Which of 10 films that contain oxygen has an electron affinity of 2.0 eV, within 0.1 eV? We calculate the electron affinity for one candidate at a time, with PBE in CP2K 2026.2. The structures used here come from an earlier relaxation with PBEsol. For each candidate, earlier calculations provide the band gap. The following table collects them.

| candidate | crystal structure | film | band gap (eV) |
|---|---|---|---|
| Ag2O3(010) | Fdd2 | 12.8 Å | 0.2 |
| LiGeBO4(100) | I-4 | 6.8 Å | 2.5 |
| Al2In2S5O(100) | C2 | 9.1 Å | 1.0 |
| ZrGeO4(010) | Cmmm | 10.0 Å | 0.6 |
| YTaO4(010) | P2/c | 5.4 Å | 4.7 |
| Li2TaNbO6(010) | Amm2 | 9.8 Å | 3.1 |
| WO3(100) | P4/ncc | 5.3 Å | 2.6 |
| Y2Si2O7(110) | C2/m | 10.7 Å | 4.3 |
| MgScGaO4(11-20) | R3m | 6.6 Å | 3.3 |
| CdSnO3(001) | Pnma | 11.0 Å | 0.7 |

Among films that contain oxygen, a larger band gap mostly goes with a smaller electron affinity. Earlier results show this. It guides our choice.

We begin with LiGeBO4(100) and obtain 3.4 eV.

This is too high. So we pick a crystal with a larger band gap: Y2Si2O7(110), with 4.3 eV. It gives 2.0 eV.

This crystal meets the target of 2.0 eV. The search ends after two runs.